Target: band gap of 0.25 eV, within 0.03 eV, among 10 crystals that contain cadmium. Method PBEsol, program VASP, one candidate per run. Earlier calculations give the formation energy of all candidates. They are collected in the following table.

```
candidate	formation energy (eV/atom)
ScTaCd2As2 (F222)	-0.114
Mg2Cd2TeS3 (Pmmm)	-0.814
Mg5CdSe6 (P3m1)	-1.108
AlInCd2O5 (P6_3/mmc)	-1.498
CdAu3 (Fm-3m)	-0.096
CdHgSeS (I-4m2)	-0.380
Zn2CdTe3 (C222)	-0.277
Cd2Sn2SeS3 (Pm)	-0.469
InCd2AgS4 (Pmn2_1)	-0.525
ZnCd5Te3Se3 (Cm)	-0.456
```

The selection was guided by earlier results for crystals that contain cadmium, according to which those with a higher formation energy mostly have a smaller band gap.

For ScTaCd2As2, taken first, the band gap is found to be 0.00 eV.

To raise the value, Zn2CdTe3 is calculated (formation energy −0.277 eV/atom, lower): 0.23 eV.

The crystal sought is therefore this one. No further candidates were examined.